# Share of Na replaced by Rb as a handle on the lattice parameter c of NaO3 (I4/mcm)

For NaO3 (I4/mcm), we want the share of Na replaced by Rb that gives a lattice parameter c of 6.6134 Å within 0.0800 Å. Calculations with SevenNet-l3i5 in SevenNet 0.13.0 settle this. Runs are possible only at the following settings: 0, 25, 50, 75 and 100 %.

Starting at 50 %, we get 7.1547 Å. This is too high, and one run does not tell us which way to go. A second run at 75 % gives 7.3605 Å. The last step went the wrong way, so we turn to 0 %, on the other side. It gives 6.1198 Å. A straight line through the two latest results hits the target at about 30 %. The closest setting is 25 %, with a result of 6.6632 Å. This is within the tolerance, so the search ends here.